## Crystals that contain aluminium: selection by effective electron mass

A search was made among 11 crystals that contain aluminium for an effective electron mass of 1.58 mₑ, within 0.06 mₑ, with each candidate calculated in turn using revTPSS in VASP 6.6.1. Structural relaxation had been carried out separately, with PBEsol, prior to these calculations.

The table below gives the band gap of every candidate, as known from previous calculations.

| candidate | structure | band gap (eV) |
|---|---|---|
| ScAlO3 | R32 | 4.632 |
| Al3Ga2AsP4 | R3m | 1.358 |
| InAlN2 | P-4m2 | 1.045 |
| AlB2PN2 | P3m1 | 0.546 |
| AlIn2P3 | Imm2 | 1.519 |
| Y2ScAlGa4N8 | P3m1 | 1.782 |
| AlIn2As3 | Imm2 | 0.552 |
| AlInTeC | R3m | 0.460 |
| AlInO3 | R3c | 2.485 |
| Al5Sb2As2P | R3m | 0.624 |
| AlGaIn2O6 | R3 | 2.205 |

The choice of candidates was guided by earlier results for crystals that contain aluminium, in which the effective electron mass was mostly larger where the band gap was larger.

Starting with AlIn2P3, the calculation gave 0.12 mₑ.

The value lay below the target, so the search moved to a larger band gap. For ScAlO3, with 4.632 eV, the calculation gave 1.74 mₑ.

As the value exceeded the target, the next candidate was AlInO3, whose band gap was smaller at 2.485 eV. The result was 0.28 mₑ.

The search, which comprised three runs in total, did not produce the wanted crystal. Its guiding rule and the results obtained up to that point required a band gap from 2.485 eV to 4.632 eV, and no remaining candidate met this condition. The nearest result, 1.74 mₑ, belonged to ScAlO3.